## Which of the crystals that contain molybdenum has the wanted formation energy

We look for a crystal among 14 crystals that contain molybdenum with a formation energy of -0.81 eV/atom. A result within 0.02 eV/atom counts. Each candidate is calculated on its own with r2SCAN+D3(BJ) in VASP 6.6.1.

We already have the mean nearest-neighbour distance for each candidate from earlier calculations. Here they are.

```
candidate	mean nearest-neighbour distance (Å)
W2MoSe2S4 (Cm)	2.426
Mo2Se3S (P-6m2)	2.495
WMo3S8 (Cm)	2.399
MoTeSe (Pm)	2.625
TiMoS4 (P-6m2)	2.413
Mo4SeS7 (Cm)	2.409
TaMoSe2S2 (P2/m)	2.465
Ta3MoTe2Se6 (Pmm2)	2.602
MoSeS (P-3m1)	2.445
MoN (C2/m)	2.077
Mo2TeSe3 (Imm2)	2.559
WMoSe2S2 (P-6m2)	2.467
TaMoTe2S2 (P-6m2)	2.596
W3MoTe2Se6 (Pmm2)	2.561
```

Among crystals that contain molybdenum, a larger mean nearest-neighbour distance mostly goes with a higher formation energy. This is known from earlier results. It guided my choice.

1. First we calculate WMo3S8. It gives -1.04 eV/atom.
2. This is too low. So we pick a crystal with a larger mean nearest-neighbour distance: Mo2Se3S, with 2.495 Å. It gives -0.82 eV/atom.

That matches the target of -0.81 eV/atom within the tolerance. The search ends with this crystal.